We want to find the biaxial strain in the (10-10) plane that brings the density of MgO (wurtzite) to 2.776 g/cm³, within 0.005 g/cm³. The density is calculated with PET-OMAD-S, using UPET. Runs are possible at -2, -1, 0, +1 and +2 % and at no other setting.

We start at 0 %, which gives 2.812 g/cm³. The value so far is too high. Since stretching a crystal usually lowers its density, the next run moves to +1 %, which gives 2.787 g/cm³. The direction was right, but the step was not large enough. A run further on, at +2 %, gives 2.760 g/cm³. Since +1 % and +2 % are adjacent settings and their results enclose 2.776 g/cm³ without meeting the tolerance, no setting satisfies the search. The nearest result, 2.787 g/cm³, belongs to +1 %. Linear interpolation between the two results suggests about +1.4 % for 2.776 g/cm³.

The following table gives each run in turn, in the same order as the calculations were done.

| strain (%) | density (g/cm³) |
|---|---|
| 0 | 2.812 |
| 1 | 2.787 |
| 2 | 2.760 |